This entry records the search for a crystal, among 8 crystals that contain potassium, with an effective electron mass of 0.19 mₑ, within 0.01 mₑ. The effective electron mass is calculated with PBE+D3 in CP2K, one candidate at a time. Relaxation of the crystal structures had been carried out beforehand with PBE.

The band gap of each candidate is known from earlier calculations and is listed below.

| candidate | band gap (eV) |
|---|---|
| KAu3S2 (C2/m) | 1.194 |
| KNaAg2Se2 (Cm) | 0.477 |
| K4NaAgCl6 (Cmmm) | 2.741 |
| K4I3Cl (Pm-3m) | 4.047 |
| KNa3Se2 (C2/m) | 1.471 |
| K2Na5AgSe4 (Cm) | 0.964 |
| KAu2Br3 (Cmcm) | 2.410 |
| K2Na3Ag3Se4 (Cm) | 0.932 |

In earlier results for crystals that contain potassium, those with a larger band gap have, for the most part, a larger effective electron mass. The selection of candidates takes this into account.

Calculated first, K4NaAgCl6 gives an effective electron mass of 0.51 mₑ.

Too high, so K2Na5AgSe4 is tried next, with a smaller band gap of 0.964 eV. Its result is 0.19 mₑ.

The result is within the tolerance, and the search ends with this crystal.